We search for the biaxial strain in the (001) plane that brings the density of In2WO6 (P4_2/mnm) to 7.44 g/cm³ within 0.02 g/cm³, using PET-MAD-S 1.6 in UPET 0.3.1. Runs are available at -2, -1, 0, +1 and +2 % and at no other setting.

At 0 %, the first calculation yields 7.65 g/cm³.

It is known that stretching a crystal usually lowers its density. As the present result is too high, the search continues with +1 % and finds 7.55 g/cm³.

The last two runs define a straight line that hits the target at about +2.1 %. We calculate at the nearest available setting, +2 %, which gives 7.45 g/cm³.

This is within the tolerance, so the search ends.